This search looks among 12 cadmium-doped crystals for one with a change in volume per atom of 3.299 %, within 0.300 %. Candidates are calculated one by one with SevenNet-l3i5 in SevenNet. We start from known values of the distance to the site's neighbours. Earlier calculations give them for all candidates, as listed below.

\begin{tabular}{lrrr}
\hline
candidate & crystal structure & defect & mean distance to neighbours (Å) \\
\hline
Y2GaInN4 & P-42m & Cd-doped, cell of 32 atoms & 2.35 \\
ScInSi2O7 & C2 & Cd-doped, cell of 44 atoms & 2.36 \\
NaScO2 & R-3m & Cd-doped, +4.5\% biaxial strain in the (0001) plane, cell of 28 atoms & 2.57 \\
GaBO3 & R-3c & Cd-doped, cell of 40 atoms & 2.05 \\
AlF3 & Cmcm & Cd-doped, cell of 24 atoms & 2.19 \\
Si3N4 & P6\_3/m & Cd-doped, cell of 42 atoms & 2.10 \\
Zn6SeS5 & P3m1 & Cd-doped, cell of 36 atoms & 2.54 \\
Al4Bi2O9 & Pbam & Cd-doped, cell of 30 atoms & 2.25 \\
AlInO2 & P6\_3/mmc & Cd-doped, cell of 32 atoms & 2.40 \\
Al2CoRu & Heusler & Cd-doped, cell of 32 atoms & 2.63 \\
Al4Ga3P7 & R3m & Cd-doped, cell of 42 atoms & 2.55 \\
In3SbAsP & P3m1 & Cd-doped, cell of 24 atoms & 2.73 \\
\hline
\end{tabular}

We choose candidates using a trend in earlier results for cadmium-doped crystals. In these, the change in volume per atom is mostly smaller when the distance to the site's neighbours is larger.

First, Cd-doped In3SbAsP is calculated. The result is -0.544 %. The result is below the target. The next choice is Cd-doped AlInO2, with a smaller distance to the site's neighbours of 2.40 Å. It gives -0.310 %. Too low. A crystal with a smaller distance to the site's neighbours is next. Cd-doped Si3N4 has 2.10 Å and gives 3.506 %. The value fits the target within the tolerance. The search ends after three runs.